The aim is to identify, among 9 crystals of space group Cmcm, a crystal with a density of 2.591 g/cm³ within 0.300 g/cm³, calculating the density of one candidate after another with PET-OMat-S in UPET 0.3.1.

Already known for all of them, the mean atomic mass is shown in the following table.

| candidate | mean atomic mass (u) |
|---|---|
| LaCoPb2 | 153 |
| LiZrCuS3 | 43 |
| TaAgS3 | 77 |
| NaLiCrO4 | 21 |
| MgCrO4 | 23 |
| Na2CrO4 | 23 |
| TiAl2 | 34 |
| YBi2 | 169 |
| FeNi6Pt | 75 |

Earlier results for crystals of space group Cmcm show that those with a higher mean atomic mass mostly have a higher density, and this guides the choice of candidates. The calculation for TiAl2, the first candidate, yields a density of 3.489 g/cm³. The value is too high, which points to a lower mean atomic mass. The next choice, MgCrO4 at 23 u, yields 3.064 g/cm³. To bring the result down, a crystal with a lower mean atomic mass is needed, and NaLiCrO4, with a mean atomic mass of 21 u, gives 2.660 g/cm³. The result lies within the allowed deviation from the target, and this crystal ends the search.